### Selecting among crystals of space group P2/m by effective hole mass

Which of 11 crystals of space group P2/m reaches an effective hole mass of 1.337 mₑ, within 0.040 mₑ? Candidates are calculated one after another with r2SCAN in VASP. Earlier calculations provide the following minimum direct gaps for the candidates.

| candidate | minimum direct gap (eV) |
|---|---|
| Y6ScGaN8 | 0.759 |
| Sc5InN6 | 0.917 |
| Si3SnO8 | 3.915 |
| AlInCu2O4 | 1.512 |
| SiSn3O8 | 2.215 |
| AlCdS2Cl | 2.062 |
| Y6ScBN8 | 0.735 |
| HfZn4SnO8 | 2.299 |
| YSc4AlN6 | 0.561 |
| YSc4InN6 | 0.923 |
| SiGe3O8 | 3.072 |

In earlier results for crystals of space group P2/m, the minimum direct gap and the effective hole mass mostly rise together. A candidate with a larger minimum direct gap is therefore expected to have a larger effective hole mass.

Candidate one, AlCdS2Cl, yields 0.879 mₑ. The result is below target. Next is SiGe3O8, with a larger minimum direct gap of 3.072 eV, giving 1.293 mₑ. The value is too low. Si3SnO8, whose minimum direct gap is larger at 3.915 eV, gives 1.336 mₑ. This is close enough to 1.337 mₑ. The crystal sought has been found after three runs.